For Zr2HfSiC4 (P3m1), we search for the pressure that brings the volume per atom to 14.78 Å³. A result within 0.05 Å³ counts as a match. The method is SevenNet-l3i5, and the program is SevenNet 0.13.0. The runs are limited to 0, 2.5, 5 and 10 GPa.

At 0 GPa, the first run gives 15.14 Å³. The value so far is too high. We know that pressure lowers the volume per atom. So the next run used 2.5 GPa. It gave 14.89 Å³. We moved in the right direction but did not reach the target. So we continue to 5 GPa. The result is 14.64 Å³. Between 2.5 GPa and 5 GPa there is no other setting. The target of 14.78 Å³ lies between their results, but neither is within the tolerance. The closest is 2.5 GPa, with 14.89 Å³. A linear estimate gives about 3.6 GPa.